### ZnS (P6_3mc): minimum direct gap against strain along [0001] under uniaxial stress

The minimum direct gap of ZnS (P6_3mc) should come to 2.147 eV, within 0.008 eV. Runs with PBEsol in GPAW search for the strain along [0001] under uniaxial stress that gives it. Settings are limited to -1, 0, +1 and +2 %.

At 0 %, the first run gives 2.117 eV.

This is below the target. With a single run the direction is unclear, so −1 % is tried next: 2.149 eV.

That is close enough to the target of 2.147 eV, and the search stops after two runs.

By interpolation between runs, the value 2.147 eV falls at about −0.94 %.